The biaxial strain in the (0001) plane that brings the density of In2SbI (P6_3mc) to 4.885 g/cm³ ± 0.009 g/cm³ is sought, using PBE+D3(BJ) in Quantum ESPRESSO. Permitted settings for the runs are -1, 0, +1 and +2 %. Intermediate values are not available.

Starting at 0 % gives 4.951 g/cm³.

The value is too high. Since stretching a crystal usually lowers its density, the next run uses +2 %, which gives 4.832 g/cm³.

The last two runs, joined by a straight line, meet the target at roughly +1.1 %. The next run is at +1 %: 4.890 g/cm³.

The target is met within the tolerance, which ends the search.